Calculations with PET-OMAD-S in UPET are made one candidate at a time to find which of 9 crystals of space group Amm2 has a density of 3.8 g/cm³, within 0.2 g/cm³.

The mean atomic mass of each candidate is already known and is listed below.

\begin{tabular}{lr}
\hline
candidate & mean atomic mass (u) \\
\hline
B8SbAsP6 & 29.31 \\
Ti2VPd3Ge3 & 75.98 \\
Hf3GeO8 & 61.34 \\
GaAl3As4 & 56.29 \\
WMoN2 & 76.95 \\
RbNbS3 & 54.91 \\
CuSbS2 & 62.36 \\
Ti2TaNbSi8 & 49.52 \\
CuAg2SbSe4 & 89.62 \\
\hline
\end{tabular}

In earlier results for crystals of space group Amm2, the density is mostly higher when the mean atomic mass is higher. This relation is used to select the next candidate.

The first candidate is CuAg2SbSe4, with a calculated density of 6.4 g/cm³.

With the result too high, the search turns to a lower mean atomic mass. Ti2VPd3Ge3, with 75.98 u, gives 8.4 g/cm³.

The result for Ti2VPd3Ge3 moved away from the target, contrary to the working rule, so the mean atomic mass does not determine the outcome alone. The search continues. Since the value exceeds the target, a crystal with a lower mean atomic mass is chosen next. This is Ti2TaNbSi8, at 49.52 u, which gives 5.8 g/cm³.

The result is too high. The next candidate, B8SbAsP6, has a lower mean atomic mass (29.31 u) and gives 3.9 g/cm³.

This crystal therefore meets the criterion, and the search stops after four runs.